Search among 12 crystals of four elements for a band gap of 2.19 eV, within 0.10 eV. Method: r2SCAN+rVV10 in the unnamed plane-wave code, one candidate per run.

Earlier calculations give the following values of mean nearest-neighbour distance for the candidates.

| candidate | mean nearest-neighbour distance (Å) |
|---|---|
| Y2Bi2AsCl (P3m1) | 2.962 |
| In2CdSnO4 (P-3m1) | 2.078 |
| AlGa3As2P2 (R3m) | 2.381 |
| Ta2CuP3F3 (Cm) | 2.143 |
| Li12Ga4SO11 (Amm2) | 1.898 |
| GaIn5As2P4 (P1) | 2.486 |
| YCuCl2F2 (P4mm) | 2.305 |
| Sr2ZrGeO6 (Amm2) | 2.047 |
| SrTiAl2O6 (P4/mmm) | 1.955 |
| ZrRuSi2Ge2 (C2) | 2.623 |
| BaTi2PbO6 (Imm2) | 2.023 |
| ZrHfGe2O8 (Pmmm) | 1.958 |

For crystals of four elements, earlier results indicate that band gaps mostly fall as mean nearest-neighbour distances rise. Candidates are chosen accordingly.

Starting with In2CdSnO4, the calculation gives 0.00 eV. Below target. Li12Ga4SO11, whose mean nearest-neighbour distance is smaller at 1.898 Å, gives 2.22 eV. With a target of 2.19 eV, this crystal meets the criterion, and no further crystals are needed.